## Electronic permittivity among crystals that contain gallium

Which of these 12 crystals that contain gallium reaches an electronic permittivity of 4.5? A miss of up to 0.2 is allowed. We compute the electronic permittivity of one candidate after another, using PBEsol in VASP. We start from known values. Earlier calculations give the band gap listed here for each candidate.

| candidate | band gap (eV) |
|---|---|
| Al2GaAs2P (Cm) | 1.3 |
| Ca2TaGaO6 (I4/m) | 4.3 |
| AlGaIn2SeS3 (Pm) | 1.1 |
| YAl2Ga3N6 (P-4m2) | 1.7 |
| Ga2CdO4 (spinel) | 1.7 |
| AlGaF6 (R-3) | 6.1 |
| GaInB2N4 (P2/m) | 1.5 |
| Al4GaAs5 (Imm2) | 1.3 |
| YScGaN3 (P3m1) | 0.7 |
| Li2GaInTe4 (I-4) | 1.6 |
| Al3GaInB3N8 (Pm) | 2.3 |
| Al3GaH12 (R-3m) | 1.9 |

Earlier work on crystals that contain gallium helps here. In those crystals, the electronic permittivity mostly falls as the band gap rises. So we pick candidates accordingly. We begin with AlGaIn2SeS3. It gives 10.3. The result is above the target. We move to Ca2TaGaO6, with a larger band gap of 4.3 eV. Its result is 4.6. This crystal meets the target of 4.5. The search is complete.